At which share of Sc replaced by Ga does the lattice parameter a of ScN (rock salt) come to 4.2163 Å, within 0.0100 Å? Calculations with PBEsol in Quantum ESPRESSO answer the question. Runs exist only at the following settings: 0, 25, 50, 75 and 100 %.

The search begins at 50 %, which gives 4.3686 Å. Too high, but one run leaves the direction unknown. We therefore run at 75 %, which yields 4.3029 Å.

The direction is right but the step is too small. A run further on, at 100 %, gives 4.2210 Å. With this result inside the tolerance, the search is complete.